GaAlN2 (P4/mmm): setting the electron affinity by means of thickness of a film with (110) faces

The question addressed here is which thickness of a film with (110) faces gives GaAlN2 (P4/mmm) an electron affinity of 3.42 eV, with a tolerance of 0.01 eV. The answer is obtained from PBEsol calculations in the unnamed code. The set of admissible settings is restricted to 4.1, 8.3, 12.4 and 16.6 Å.

The first run, at 4.1 Å, gives 3.35 eV.

At the extreme setting used first, the computed value is too low. The remaining settings lie on a single side, and 8.3 Å is taken next. It gives 3.42 eV.

The deviation from 3.42 eV is within the tolerance. The search is therefore complete after two runs.